Finding the right minimum optical phonon frequency among crystals of space group Imm2

Among 13 crystals of space group Imm2, one was sought with a minimum optical phonon frequency of 31.69 cm⁻¹, within 4.00 cm⁻¹. The PBEsol calculations, run in VASP 6.6.1, took one candidate at a time. The volume per atom of the candidates had been calculated before, and the values appear in the table below.

<table>
<tr><th>candidate</th><th>volume per atom (Å³)</th></tr>
<tr><td>AlCuAg</td><td>14.127</td></tr>
<tr><td>GaB2N3</td><td>7.405</td></tr>
<tr><td>MgZn2SeS2</td><td>21.349</td></tr>
<tr><td>Mg3TeSeS</td><td>27.014</td></tr>
<tr><td>Ta2SeC</td><td>14.170</td></tr>
<tr><td>Mg2Zn2CdTe5</td><td>31.323</td></tr>
<tr><td>Si3Ge</td><td>20.628</td></tr>
<tr><td>Al2InSb3</td><td>30.955</td></tr>
<tr><td>SrSc2TiO6</td><td>12.238</td></tr>
<tr><td>YSc3InN5</td><td>12.110</td></tr>
<tr><td>Al2Se2S</td><td>23.653</td></tr>
<tr><td>AlGaIn3P5</td><td>23.216</td></tr>
<tr><td>Mg3Se2S</td><td>24.879</td></tr>
</table>

Earlier results for crystals of space group Imm2 showed that those with a larger volume per atom mostly had a lower minimum optical phonon frequency, and this guided the choice. The first candidate was Mg3TeSeS, with a minimum optical phonon frequency of 54.20 cm⁻¹. That was too high, so the next candidate had a larger volume per atom: Al2InSb3, with 30.955 Å³. It gave 47.79 cm⁻¹. With the result too high, the next pick was Mg2Zn2CdTe5, whose volume per atom was larger at 31.323 Å³. It gave 32.11 cm⁻¹. This was the crystal in question, since its value lay within the tolerance of the target.